Unnamed-code calculations with LDA guide the search. The target is a density of 5.400 g/cm³ for BaCoO2 (P3_121), within 0.040 g/cm³. We vary the share of Ba replaced by Sr. The runs exist for 0, 33.3, 66.7 and 100 %, and for no other settings.

At 0 % the calculation gives 6.255 g/cm³. The first run used a setting at one end of the range and gave a value that is too high. Only settings on one side remain. The next run therefore uses 33.3 %, which gives 5.996 g/cm³. We are closer but not there. So we continue to 66.7 % and get 5.715 g/cm³. The value moves toward the target but stops short. We push on to 100 %. This gives 5.418 g/cm³. This is close enough. We end the search here.